## Crystals of four elements and their formation energies: finding a match

The goal is a formation energy of -0.47 eV/atom, with a tolerance of 0.08 eV/atom, among 12 crystals of four elements. We work through them one by one with PBE calculations in the unnamed plane-wave code.

We can start from what earlier calculations tell us, namely the mean nearest-neighbour distance of each candidate:

| candidate | mean nearest-neighbour distance (Å) |
|---|---|
| Ca2ZnCdO4 (Cm) | 2.1201 |
| In2CuAg4Pd (Pmm2) | 2.8440 |
| Li2ZnSeO (P4/mmm) | 2.1627 |
| FeBiSO2 (P4mm) | 2.1447 |
| In8TeSeS6 (Cm) | 2.5812 |
| AlInSbAs (P3m1) | 2.5889 |
| Na4MnTe2Cl2 (I4/mmm) | 2.7618 |
| AlGaGeO5 (Pc) | 1.8096 |
| ZrTi2Pb3O9 (P-3m1) | 2.1060 |
| GePb3TeSe3 (Cm) | 2.8405 |
| NiPdIr2Si4 (Pm) | 2.3925 |
| SrCaNb2O6 (Pmm2) | 2.1493 |

The choice is guided by earlier results for crystals of four elements, in which a larger mean nearest-neighbour distance mostly came with a higher formation energy.

So we try NiPdIr2Si4 first, and the formation energy is -0.61 eV/atom.

The result is below the target, so we pick a crystal with a larger mean nearest-neighbour distance, namely In8TeSeS6 at 2.5812 Å, and get -0.47 eV/atom.

This result falls within the tolerance, which makes this crystal the one being looked for.